To find out at which thickness of a film with (11-20) faces the mean nearest-neighbour distance of Ti (hcp) equals 2.778 Å within 0.002 Å, a series of MEAM runs was made in LAMMPS 22 Jul 2025. The available runs cover 4.4, 5.9, 7.3 and 8.8 Å, and nothing in between or beyond.

At 8.8 Å, the first result is 2.803 Å. An extreme setting was tried first. The value there is too high. Only one direction is left open. Setting 5.9 Å is run next. It yields 2.779 Å. This lands within the tolerance around the target of 2.778 Å, so no further runs are needed.